At which biaxial strain in the (0001) plane does the volume per atom of BaMnO3 (R3m) reach 13.248 Å³, within 0.050 Å³? This section answers the question with r2SCAN calculations in VASP. You may choose only among 0, +1.5, +3 and +4.5 %, since no other settings can be run.

We start at 0 %. This gives 12.907 Å³. We know that stretching a crystal usually gives it more volume. With the current value too low, this points to +1.5 % as the next setting, which gives 13.223 Å³. This is within the tolerance, so the search ends after two runs.